At which biaxial strain in the (001) plane does PbSe (rock salt) have a density of 7.682 g/cm³, to within 0.020 g/cm³? We address this with PET-OMat-S calculations in UPET. Calculations could be carried out at -1.6, -0.8, 0, +0.8 and +1.6 % and at no other settings.

At 0 %, the calculation yields 7.908 g/cm³. The value obtained so far is too high. Since stretching a crystal usually lowers its density, the search moves to +0.8 %. This run gives 7.797 g/cm³.

By a linear estimate, the target lies at roughly +1.63 %. The run is made at +1.6 %, the nearest available setting. It returns 7.690 g/cm³. The result falls within the tolerance. In total, the search took three runs.